### Picking from crystals of space group Cm that contain lead by Debye temperature

The question now is which of 16 crystals of space group Cm that contain lead has a Debye temperature of 296.3 K, to within 7.0 K. I calculate the Debye temperature with PET-OMAD-S in UPET, one candidate at a time. I already know the mean atomic mass of all candidates. Here it is:

```
candidate     mean atomic mass (u)
SnPb4Te2Se3                 143.96
Ge7Sn3Pb2                   106.58
Pb4IBr7                     126.25
MgPb4Se2S3                  110.72
Si3GeSnPb3                  112.15
CdPbSe2                     119.39
Si2Ge2PbC                    70.11
Ge9Pb                        86.09
Si3Ge3Pb2                    89.57
Sn5Pb5Te4S6                 116.62
SiPb2C                      113.62
Si4GeSn2PbC4                 56.47
Ge2Pb2C                     114.33
Si5GeSnPb                    67.37
Si2Ge3Pb                     80.21
Pd8Ge4SnPb3                 117.64
```

Earlier results tell me that, for crystals of space group Cm that contain lead, the Debye temperature mostly goes down when the mean atomic mass goes up. This guides which candidate I try next.

For SnPb4Te2Se3, the first candidate, I find 168.7 K. The result is too low. The next candidate should have a lower mean atomic mass, so I take Si3Ge3Pb2, with 89.57 u, and obtain 246.6 K. Since the value lies below the target, I choose a crystal with a lower mean atomic mass. This is Si5GeSnPb (67.37 u), which gives 298.1 K. This is close enough to the target of 296.3 K, so I stop here with this crystal after three runs.